### Selection of a crystal with a chosen maximum zone-centre phonon frequency without LO shift from crystals that contain ruthenium

Among 15 crystals that contain ruthenium, one is sought whose maximum zone-centre phonon frequency without LO shift equals 594.82 cm⁻¹ to within 20.00 cm⁻¹. Candidates are calculated one by one with PET-OMat-S in UPET. For each candidate, the mean nearest-neighbour distance is already available from previous calculations.

```
candidate       structure  mean nearest-neighbour distance (Å)
TiNiIrRu             P4mm                               2.5829
Sr2RuBiO6           Fm-3m                               2.1935
IrRuWMo              Pmmm                               2.7569
Ni9PtRu2           P4/mmm                               2.5269
HfCrRuN3             I4mm                               2.0837
TaRuGePbO6          F-43m                               2.1599
Al4Ni2Ru2Mo          P3m1                               2.4250
NiRuGe2            Pmn2_1                               2.4254
CoIr2RuSi8           P2/m                               2.3821
GdGa8Ru4           I4/mmm                               2.6546
Co3RuSi8             Cmmm                               2.3390
NiCuRu               I4mm                               2.5315
FeRu            CsCl type                               2.5628
NiRuSi       half-Heusler                               2.3879
PtRu5               P-6m2                               2.6408
```

For crystals that contain ruthenium, earlier results indicate that the maximum zone-centre phonon frequency without LO shift is mostly lower where the mean nearest-neighbour distance is larger. This serves as a guide.

Starting with PtRu5, the result is 261.16 cm⁻¹.

This is too low, so a crystal with a smaller mean nearest-neighbour distance is next: Co3RuSi8, with 2.3390 Å. It gives 346.60 cm⁻¹.

The result falls short of the target. The next candidate should have a smaller mean nearest-neighbour distance, and HfCrRuN3, at 2.0837 Å, is chosen. It yields 607.00 cm⁻¹.

The search is complete. This crystal is the one that was looked for.